At which biaxial strain in the (001) plane does the in-plane stress of Zn2PdPt (Pmmm) reach 5.9 GPa, within 0.6 GPa? Calculations with PBEsol in VASP 6.6.1 answer this. The settings open to calculation are -2, -1, +1 and +2 %, and no others.

At +1 % the result is 3.0 GPa. The current value is too low. It is known that more stretching needs more tensile stress. The next setting is therefore +2 %, giving 5.8 GPa. That is close enough to the target, so the search stops here.